We look among 12 films with (010) faces that contain oxygen for one with an ionisation energy of 7.0 eV, within 0.1 eV. The ionisation energy is calculated with r2SCAN in VASP 6.6.1, one candidate after another. For each candidate, the mean nearest-neighbour distance is already known from earlier calculations, and we list it below.

```json
[
  {"candidate": "MgZn2O3(010)", "crystal structure": "Imm2", "film": "19.4 Å", "mean nearest-neighbour distance (Å)": 1.945},
  {"candidate": "MgZnO2(010)", "crystal structure": "Pmc2_1", "film": "16.8 Å", "mean nearest-neighbour distance (Å)": 1.941},
  {"candidate": "Sc2HfGeO7(010)", "crystal structure": "Cm", "film": "8.8 Å", "mean nearest-neighbour distance (Å)": 1.876},
  {"candidate": "Al4CO4(010)", "crystal structure": "Cmc2_1", "film": "8.6 Å", "mean nearest-neighbour distance (Å)": 1.756},
  {"candidate": "Li2TiO3(010)", "crystal structure": "C2/c", "film": "4.3 Å", "mean nearest-neighbour distance (Å)": 1.901},
  {"candidate": "TiSiO4(010)", "crystal structure": "Cmmm", "film": "15.7 Å", "mean nearest-neighbour distance (Å)": 1.815},
  {"candidate": "Ca2PbO4(010)", "crystal structure": "Pbam", "film": "9.7 Å", "mean nearest-neighbour distance (Å)": 2.206},
  {"candidate": "ZrHfO4(010)", "crystal structure": "Pc", "film": "10.5 Å", "mean nearest-neighbour distance (Å)": 2.009},
  {"candidate": "MgV2O6(010)", "crystal structure": "C2/m", "film": "3.5 Å", "mean nearest-neighbour distance (Å)": 1.723},
  {"candidate": "KTlO(010)", "crystal structure": "C2/m", "film": "5.4 Å", "mean nearest-neighbour distance (Å)": 2.337},
  {"candidate": "Zn2SnO4(010)", "crystal structure": "Pbam", "film": "9.7 Å", "mean nearest-neighbour distance (Å)": 1.936},
  {"candidate": "HfSiO4(010)", "crystal structure": "Cmmm", "film": "9.8 Å", "mean nearest-neighbour distance (Å)": 1.848}
]
```

Among films with (010) faces that contain oxygen, a larger mean nearest-neighbour distance mostly goes with a lower ionisation energy, as earlier results show. This tells us which candidates to try first. The first candidate is KTlO(010). Its ionisation energy is 3.3 eV. The result lies below the target, and we therefore turn to a crystal with a smaller mean nearest-neighbour distance: TiSiO4(010), whose mean nearest-neighbour distance is 1.815 Å. It gives 7.8 eV. Drawing a straight line through the last two results, we expect the target near a mean nearest-neighbour distance of 1.908 Å. The closest remaining candidate is Li2TiO3(010) (1.901 Å), which yields 6.3 eV. A straight line through the last two results puts the target at a mean nearest-neighbour distance of about 1.861 Å. Of the candidates left, HfSiO4(010) comes nearest, at 1.848 Å, and it gives 7.0 eV. Since the result falls within the tolerance, the search ends with this crystal.